To find the biaxial strain in the (001) plane that gives Hg4Se3S (P-43m) a strain normal to the plane of -2.1 % (within 0.4 %), we ran a series of PBE+D3(BJ) calculations in CP2K 2026.2. Keep in mind that the calculations are available at -2.4, -1.2, +1.2 and +2.4 % and at no other settings.

The first run, at -2.4 %, gives 3.7 %. At this point the result is too high. It is known that a crystal that is stretched in a plane usually gets thinner across it. Following that, the next run uses +1.2 %, and the value there is -1.9 %. That result is close enough to the target, and the search ends.